Matching a target product of resistivity and mean free path within elemental crystals

Which of 8 elemental crystals has a product of resistivity and mean free path of 4.8 ×10⁻¹⁶ Ω m², within 0.7 ×10⁻¹⁶ Ω m²? I calculate the product of resistivity and mean free path one candidate at a time with PBE in ABINIT 10.8.3.

Earlier calculations supply the following Fermi velocities for the candidates.

\begin{tabular}{lr}
\hline
candidate & mean Fermi velocity (×10⁵ m/s) \\
\hline
Ag (fcc) & 13.941 \\
Re (fcc) & 7.226 \\
Ir (fcc) & 7.574 \\
K (bcc) & 8.368 \\
K (fcc) & 8.009 \\
W (bcc) & 8.014 \\
Nb (bcc) & 5.496 \\
Li (fcc) & 7.936 \\
\hline
\end{tabular}

For elemental crystals, earlier results show Fermi velocity and product of resistivity and mean free path mostly rising together: a higher Fermi velocity usually means a larger product of resistivity and mean free path. I pick candidates accordingly. First, K (bcc): 22.2 ×10⁻¹⁶ Ω m². Above the target, so the next candidate should have a lower Fermi velocity. Re, at 7.226 ×10⁵ m/s, gives 4.6 ×10⁻¹⁶ Ω m². It matches the target of 4.8 ×10⁻¹⁶ Ω m², and I stop after two runs.